Goal: a density of 4.211 g/cm³ for AlGaIn2P4 (I-4), within 0.008 g/cm³, by adjusting the biaxial strain in the (100) plane. Calculations: PBEsol, VASP 6.6.1. Runs are possible at -2, -1, 0, +1 and +2 % and at no other settings.

The first run, at +1 %, gives 4.089 g/cm³.
The result so far is too low. Since stretching a crystal usually lowers its density, I moved to -1 %, which gives 4.168 g/cm³.
Drawing a straight line through the last two results puts the target near -2.1 %. So next is -2 %, giving 4.212 g/cm³.
That is close enough to 4.211 g/cm³, so I ended the search here.

I have put every run from the steps above into the following table, in the order they were made.

| strain (%) | density (g/cm³) |
|---|---|
| 1 | 4.089 |
| -1 | 4.168 |
| -2 | 4.212 |